## Which of the crystals of space group P4/mmm that contain oxygen comes closest to the wanted volume per atom

Which of 11 crystals of space group P4/mmm that contain oxygen has a volume per atom of 17.5 Å³, within 0.2 Å³? The volume per atom is calculated with PBEsol in GPAW, one candidate at a time.

The table gives the known mean atomic mass for every candidate.

```
candidate	mean atomic mass (u)
CaSn2PbO6	58
BaZrSeO2	68
Ca2FeCuO4	33
SrSc2HfO6	45
SbO2F	43
ZrTi2Pb3O9	64
CuPbO2	76
LaBi2ClO4	82
SrCrO2	43
Ba3Fe2TeO5	66
TiPbSO2	64
```

For crystals of space group P4/mmm that contain oxygen, earlier results indicate that the volume per atom is mostly larger where the mean atomic mass is higher. This serves as a guide.

SbO2F is calculated first and gives a volume per atom of 14.8 Å³.

This is too low, so a crystal with a higher mean atomic mass is next: ZrTi2Pb3O9, with 64 u. It gives 12.8 Å³.

ZrTi2Pb3O9 does not follow the expected trend, since its result lies further from the target. The mean atomic mass is not the only influence. The search is continued. A value below the target calls for a higher mean atomic mass. The choice is LaBi2ClO4, whose mean atomic mass is 82 u, and its result is 17.4 Å³.

This crystal fulfils the condition. The search ends after three runs.